Target: a density of 13.63 g/cm³ for AlOs (CsCl type), within 0.03 g/cm³. Variable: pressure. Method: PBEsol in the unnamed plane-wave code. The available settings are limited to -2, -1, 0, 0.3, 0.7, 1.5, 3, 5, 7.5 and 10 GPa.

The search begins at 0 GPa, with a result of 13.46 g/cm³. The result so far is too low, and pressure raises the density. This points to 5 GPa, which gives 13.71 g/cm³. The last two runs, joined by a straight line, put the target near 3.40 GPa. The run at 3 GPa, the closest setting available, gives 13.61 g/cm³. This is within tolerance. The search ends.

All runs described above are listed below in the order performed.

| pressure (GPa) | density (g/cm³) |
|---|---|
| 0 | 13.46 |
| 5 | 13.71 |
| 3 | 13.61 |